Using optB88-vdW in CP2K 2026.2, we calculate the elastic constant C13 of 12 crystals of three elements one by one until we find a value within 3.0 GPa of 73.7 GPa.

Earlier calculations give the following values of mean nearest-neighbour distance for the candidates:

| candidate | mean nearest-neighbour distance (Å) |
|---|---|
| GeSnN2 (R-3m) | 2.34 |
| Ge3I4Br2 (P-3m1) | 3.01 |
| BaZrS3 (P3m1) | 2.70 |
| SrCa2As2 (P-3m1) | 2.99 |
| GaAgO2 (R-3m) | 2.05 |
| NbMoN2 (P-6m2) | 2.21 |
| KCuF2 (P4/mmm) | 2.47 |
| Sc2Te2Se (R-3m) | 2.84 |
| InAlN2 (P3m1) | 1.97 |
| ZrGeN2 (R-3m) | 2.31 |
| As2Te2Se (R-3m) | 2.86 |
| GaAlSb2 (P-4m2) | 2.70 |

Among crystals of three elements, a larger mean nearest-neighbour distance has mostly gone with a lower elastic constant C13 in earlier results, and this guides which candidate to try next.

First up is NbMoN2, with a calculated elastic constant C13 of 193.4 GPa. Since the value is too high, the next choice is Ge3I4Br2, whose mean nearest-neighbour distance of 3.01 Å is larger. It yields 10.1 GPa. That is below the target, so the next candidate should have a smaller mean nearest-neighbour distance: KCuF2, whose mean nearest-neighbour distance is 2.47 Å. It gives 31.3 GPa. The result falls short, so we pick ZrGeN2, with a smaller mean nearest-neighbour distance of 2.31 Å. Its result is 75.5 GPa. This is close enough to the target, and the search among the candidates ends here after four runs.